# Matching a wanted bulk modulus within a set of crystals that contain calcium

Among 14 crystals that contain calcium, one was sought whose bulk modulus came to 54 GPa, to within 5 GPa. The candidates were calculated one by one with SevenNet-l3i5, using SevenNet.

The formation energy of each candidate was known from earlier calculations and is listed in the following table.

```
candidate            formation energy (eV/atom)
CaIrS3 (Cmcm)                            -0.877
CaLiAlAu (F-43m)                         -0.436
Ca2ZnGe (Fmmm)                           -0.453
Na2Ca6BiSbO12 (R-3)                      -2.260
SrCaSn2O6 (Fm-3m)                        -2.116
CaZn2Ga2 (P4/nmm)                        -0.350
Sr2CaHf3O9 (P4/mmm)                      -3.328
CaHfSO2 (P4/mmm)                         -2.663
CaGaO (P4/nmm)                           -1.786
CaLaPd4As4 (C2/m)                        -0.839
Sr2CaSn3O9 (P4/mmm)                      -2.136
Sr2CaRu3O9 (P4/mmm)                      -1.705
Ca2ZnCdS4 (P4/mmm)                       -1.271
CaMnTe2 (C2/m)                           -0.819
```

Earlier results for crystals that contain calcium had shown that those with a higher formation energy mostly had a lower bulk modulus, and this guided the choice. The first candidate was Sr2CaRu3O9, whose bulk modulus came out at 152 GPa. This was too high, so a crystal with a higher formation energy was taken next: CaZn2Ga2, whose formation energy was -0.350 eV/atom. It gave 58 GPa. The calculation for CaZn2Ga2 gave 58 GPa, which met the target. In all, two runs had been made.